### Searching crystals of space group I-4m2 for a given heat capacity at 300 K

The question is which of 10 crystals of space group I-4m2 reaches a heat capacity at 300 K of 21.01 J/(K·mol of atoms), give or take 0.10 J/(K·mol of atoms). Each candidate gets its own PBEsol calculation in VASP.

Here is the mean nearest-neighbour distance of each candidate, from earlier calculations:

```
candidate  mean nearest-neighbour distance (Å)
ZnCd2Se3                                2.5468
In2BSb2P                                2.4567
Si5Ge                                   2.3623
Lu2VPO8                                 1.7333
Zn2CdSe3                                2.4812
Al2GaP3                                 2.3638
Cd2HgSe3                                2.6423
GaIn2Sb2P                               2.6197
Al2GaAs3                                2.4576
CdHg2S3                                 2.5383
```

Looking at earlier results for crystals of space group I-4m2, we see that a larger mean nearest-neighbour distance usually comes with a higher heat capacity at 300 K. That tells us where to look. We begin with In2BSb2P and get a heat capacity at 300 K of 22.64 J/(K·mol of atoms). Too high. Next is Si5Ge, whose mean nearest-neighbour distance is smaller at 2.3623 Å, and it gives 20.54 J/(K·mol of atoms). The linear estimate from the last two results says mean nearest-neighbour distance should be about 2.3834 Å. We take Al2GaP3, with 2.3638 Å, the closest left, and get 21.07 J/(K·mol of atoms). That's within the tolerance of the target, so we have found our crystal.